Matching a target density of states near the Fermi level within a set of films that contain molybdenum

Here the aim was a density of states near the Fermi level of 0.768 states/eV per atom, within 0.020 states/eV per atom, among 11 films that contain molybdenum. Each candidate was calculated in turn at the PBEsol level in GPAW.

The mean nearest-neighbour distance of each candidate, known from earlier calculations, is listed in the following table.

| candidate | crystal structure | film | mean nearest-neighbour distance (Å) |
|---|---|---|---|
| NbMo(110) | CsCl type | 6.8 Å | 2.721 |
| Ti3MoN2(010) | Imm2 | 8.3 Å | 2.010 |
| W2MoSi6(100) | C2/m | 5.9 Å | 2.427 |
| MoAs2(100) | C2/m | 11.9 Å | 2.543 |
| Fe2Mo7(111) | – | 8 Å, Fe at the surface | 2.503 |
| MoC(10-10) | NiAs type | 10.0 Å | 2.133 |
| W2MoSi4Ge2(100) | Fmm2 | 6.9 Å | 2.544 |
| W3Mo2(110) | C2/m | 8.4 Å | 2.586 |
| W2Mo(001) | I4/mmm | 9.4 Å | 2.646 |
| TaMo(010) | Cmmm | 13.8 Å | 2.718 |
| TiTaMo2(010) | – | 9 Å, Ta at the surface | 2.644 |

Earlier results for films that contain molybdenum show that those with a larger mean nearest-neighbour distance mostly have a higher density of states near the Fermi level, and this trend guided the choice of candidates.

Starting with MoC(10-10), we obtain a density of states near the Fermi level of 0.406 states/eV per atom. With the value below the target, we turned to MoAs2(100), whose mean nearest-neighbour distance is larger at 2.543 Å, giving 0.588 states/eV per atom. Next, NbMo(110) was chosen for its larger mean nearest-neighbour distance of 2.721 Å, since the previous value was too low. It yields 1.152 states/eV per atom. From the last two results, a straight line meets the target at a mean nearest-neighbour distance of roughly 2.600 Å. Among those left, W3Mo2(110) is nearest with 2.586 Å, and its result is 0.750 states/eV per atom. With this result within the tolerance, the crystal meets the target of 0.768 states/eV per atom, and no further candidates were examined.